Using PBEsol in VASP, I calculated the ionisation energy for one candidate at a time, to find which of 12 films that contain yttrium reaches 3.575 eV within 0.070 eV. The table below lists the band gap of each candidate, as known from earlier calculations.

```
candidate        crystal structure    film  band gap (eV)
YAl2N3(110)                 Cmc2_1  15.0 Å            2.2
YAgTe2(100)                P-42_1m  13.8 Å            0.8
LiYO2(010)                  P2_1/c  12.2 Å            3.0
LaYO3(010)                  P2_1/m   3.8 Å            3.2
YCuO2(11-20)                  R-3m   3.5 Å            2.5
YScO3(11-20)                   R3c  11.1 Å            3.7
YH2Cl(11-20)                P6/mmm  15.2 Å            0.7
YAlInN3(11-20)                P3m1   8.1 Å            0.8
La2LuYO6(11-20)               P3m1   7.5 Å            2.9
NaYS2(11-20)                  R-3m   5.9 Å            1.6
Y4InN5(010)                   Immm   9.7 Å            0.7
GdY2N3(11-20)                P-3m1   6.9 Å            0.7
```

To choose the next candidate, I relied on earlier results for films that contain yttrium: those with a larger band gap mostly show a higher ionisation energy.

I began with LiYO2(010), whose ionisation energy came out as 4.574 eV.

Since this exceeds the target, I turned to a crystal with a smaller band gap, namely NaYS2(11-20) (1.6 eV), and obtained 4.534 eV.

As the value was too high, I moved to Y4InN5(010), whose band gap of 0.7 eV is smaller. It gave 3.557 eV.

The search can stop here, as this crystal matches the target value, 3.575 eV.